## Co (hcp): steering its mean nearest-neighbour distance with the pressure

At which pressure does the mean nearest-neighbour distance of Co (hcp) reach 2.4178 Å, to within 0.0030 Å? Calculations with PBEsol in VASP 6.6.1 answer the question. The available runs cover 0, 5, 10, 15 and 20 GPa and nothing in between.

A first run at 15 GPa returns 2.3919 Å. So far the result is too low, and pressure usually brings the atoms closer together. That points the search toward 10 GPa, where the value becomes 2.4053 Å. A linear estimate from the last two results points to about 5.3 GPa. We run the nearest available setting, 5 GPa, and get 2.4196 Å. This result falls inside the tolerance, and the search stops here.